# Finding a crystal with the wanted mean nearest-neighbour distance among crystals that contain gold

We search 13 crystals that contain gold for one with a mean nearest-neighbour distance of 2.144 Å, within 0.030 Å, and calculate each candidate in turn with PBE+D3 in CP2K. The table lists the mean atomic mass of each candidate, which is already known.

```
candidate     structure  mean atomic mass (u)
AuBr           P4_2/ncm                138.44
Li7Au2N3           R-3m                 40.38
Au4C3              R-3m                117.70
Ag2AuCl3          P-3m1                 86.51
Au5Bi               R32                198.97
Zn2Au      antifluorite                109.24
Li3Au             Fm-3m                 54.45
In2AuSb3           Imm2                131.98
AuI            P4_2/ncm                161.94
Li2AuCl3          P-3m1                 52.87
AlAuBr4            R-3m                 90.59
CsAu2            P6/mmm                175.62
AuSbS2             C2/m                 95.71
```

Among crystals that contain gold, a higher mean atomic mass mostly goes with a larger mean nearest-neighbour distance, according to earlier results. This guides which candidate we try. We start with Au5Bi, which gives 2.846 Å. Since the value is too high, we try AlAuBr4, which has a lower mean atomic mass (90.59 u). It gives 2.733 Å. The result is too high. Next comes Li7Au2N3, whose mean atomic mass is lower at 40.38 u, and it yields 2.026 Å. Fitting a straight line to the last two results gives about 48.76 u for the mean atomic mass. The closest candidate left is Li2AuCl3 (52.87 u), which yields 2.595 Å. We close the search with four runs done and no hit. The wanted crystal should have a mean atomic mass between 40.38 u and 52.87 u, according to the results and the search rule, but the list of untried candidates holds none in that range. The closest value belongs to Li7Au2N3, at 2.026 Å.